Screening crystals of space group I4/mmm for a target band gap

The question is which of 11 crystals of space group I4/mmm reaches a band gap of 1.18 eV, with a tolerance of 0.09 eV. Candidates are calculated individually with RPBE in SIESTA 5.4.2. The calculations use geometries relaxed earlier with r2SCAN. Each candidate's mean atomic mass is known beforehand and is given in the table below.

```
candidate  mean atomic mass (u)
TaNb2P3                    76.6
Al2Ru                      51.7
CsCuO                      70.8
TaNb2N3                    68.1
NaCuO                      34.2
RbCuO                      55.0
Sr3Hf2O7                   61.0
KCuO                       39.5
Sr3Sn2O7                   51.0
Sr3Ti2O7                   39.2
TaNb2C3                    67.1
```

The candidates are crystals of space group I4/mmm. For such crystals of space group I4/mmm, earlier results link a higher mean atomic mass with a smaller band gap in most cases. The choice relies on this link.

The search starts with Sr3Hf2O7, which gives 3.72 eV. To bring the value down, TaNb2P3 is calculated next, with a higher mean atomic mass of 76.6 u. It yields 0.00 eV. On a linear estimate, the target corresponds to a mean atomic mass of about 71.7 u. Among the candidates not yet tried, CsCuO is closest with 70.8 u. Its result is 1.24 eV. This crystal is the one that was looked for, and the search ends here.